# Share of B replaced by Al as a means of adjusting the in-plane Young's modulus of BN (single layer)

We sought the share of B replaced by Al at which the in-plane Young's modulus of BN (single layer) reaches 164 N/m, within 7 N/m, using PBE calculations in VASP 6.6.1. The calculations are limited to 0, 33.3, 66.7 and 100 %.

The initial run at 66.7 % resulted in 149 N/m. The value was too low, but one run cannot show the direction. We therefore ran a second calculation at 0 % and obtained 275 N/m. Because the target lies between the results for 0 % and 66.7 %, we chose 33.3 % in between. This run gave 186 N/m. The search ends without a suitable setting. The neighbouring settings 33.3 % and 66.7 % bracket the target of 164 N/m. Both results lie outside the tolerance. The nearer result is 149 N/m, obtained at 66.7 %. Linear interpolation places the target at about 53 %.

The table that follows reports each run in the order of calculation.

<table>
<tr><th>share replaced (%)</th><th>in-plane Young's modulus (N/m)</th></tr>
<tr><td>66.7</td><td>149</td></tr>
<tr><td>0</td><td>275</td></tr>
<tr><td>33.3</td><td>186</td></tr>
</table>